The task is to find the pressure at which Cu2Se (antifluorite) has a shortest interatomic distance of 2.469 Å, within 0.002 Å, using PBEsol in the unnamed code. Calculations are available only at the following settings: -2, -1, 0, 0.3, 0.7, 1.5, 3, 5, 7.5 and 10 GPa.

At 0 GPa, the first run yields 2.475 Å. Because pressure usually brings the atoms closer together and the value so far is too high, 0.3 GPa is the setting to try next. It gives 2.474 Å. A linear estimate from the last two runs points to about 1.80 GPa. The closest setting available is 1.5 GPa, which gives 2.464 Å. By a linear estimate, the target lies at about 0.90 GPa. The next run uses the nearest available setting, 0.7 GPa, and gives 2.470 Å. The result meets the target of 2.469 Å within the tolerance, so no further run is needed. The search took four runs.